Calculations with SevenNet-0 in SevenNet are used to determine the pressure at which the mean nearest-neighbour distance of Co7Cu2Ag3 (P3m1) equals 2.48 Å, within 0.01 Å. Calculations can be carried out at the following settings only: 0, 2.5, 5 and 10 GPa.

At 5 GPa, the calculation yields 2.50 Å.

The next setting is fixed by the observation that pressure usually brings the atoms closer together. As the present value is too high, the run is made at 10 GPa. It gives 2.48 Å. Since this lies within the tolerance, no further run is needed.